# Finding the share of P replaced by As that gives AlGa2P3 (Cc) a target mean nearest-neighbour distance

The goal is a mean nearest-neighbour distance of 2.4136 Å, within 0.0040 Å, for AlGa2P3 (Cc), and the setting we vary is the share of P replaced by As. All runs use PBEsol+D3 in GPAW 26.7.0. Runs are only possible at the following settings: 0, 16.7, 50, 83.3 and 100 %.

Starting from 100 %, the result is 2.4452 Å. The first run used the setting at the very end of the range, and its result came out too high. That leaves only the settings on one side of it, so the next run used 50 %, which gave 2.3790 Å. Fitting a straight line through the two most recent results gives about 76 %, and the nearest setting, 83.3 %, yields 2.4123 Å. That does it: 83.3 % gives 2.4123 Å, within the tolerance of the target, after three runs altogether.